Using SevenNet with SevenNet-0, we calculate the elastic constant C33 of 15 crystals of space group I4/mmm one at a time until one comes within 10.0 GPa of 74.1 GPa. Earlier calculations give the volume per atom of each candidate, as listed below.

```
candidate,volume per atom (Å³)
In3Sb2P,26.694
Fe2CoPt,12.473
TiAu8,17.802
Nb2Mo3,16.850
La2CuS4,21.864
Ba3Sc2O5F2,16.562
CoCu8,11.732
Na5Br4F,26.930
Zr2NbO6,11.096
ZrV2N3,10.056
Ba2Hf2SO5,16.443
Sr2TiN2F2,15.055
Ag5Hg4,20.440
Nb4CN2,12.463
SrCaCo2O4,13.100
```

The choice is guided by earlier results for crystals of space group I4/mmm: those whose volume per atom is larger mostly have an elastic constant C33 that is lower.

Starting with SrCaCo2O4, the calculation gives 130.1 GPa.

That is too high, so we turn to a crystal with a larger volume per atom: Sr2TiN2F2, whose volume per atom is 15.055 Å³. It gives 100.8 GPa.

From a linear estimate based on the last two results, the target lies at a volume per atom of about 16.837 Å³. Among those left, Nb2Mo3 is nearest (16.850 Å³) and gives 268.8 GPa.

This moves away from the target despite the rule of thumb, a reminder that the volume per atom is only a rough guide. We continue with Nb2Mo3 set aside. Since the result is above the target, the next candidate should have a larger volume per atom. We pick In3Sb2P (26.694 Å³), which gives 23.1 GPa.

Too low, so a smaller volume per atom is called for. The next choice is Ag5Hg4, at 20.440 Å³, and it yields 72.0 GPa.

So this crystal is the one sought, found in five runs.